### Finding the biaxial strain in the (110) plane that gives Al3AsP2 (I-4m2) the wanted volume per atom

For Al3AsP2 (I-4m2) I looked for the biaxial strain in the (110) plane that gives a volume per atom of 21.445 Å³, accepting a deviation of up to 0.020 Å³. The calculations were done with PBEsol in VASP. The settings open to me are -0.5, 0, +0.5 and +1 %. Nothing in between can be run.

Starting point: 0 %, with a result of 21.250 Å³. It is known that stretching a crystal usually gives it more volume. The value I have is too low, so I stepped to +0.5 % on the appropriate side and obtained 21.352 Å³. From the last two runs, a linear estimate points to about +0.96 %, so I chose +1 % as the nearest available setting. It gives 21.451 Å³. The result is within tolerance of the target, so no further runs are needed. Total: three runs.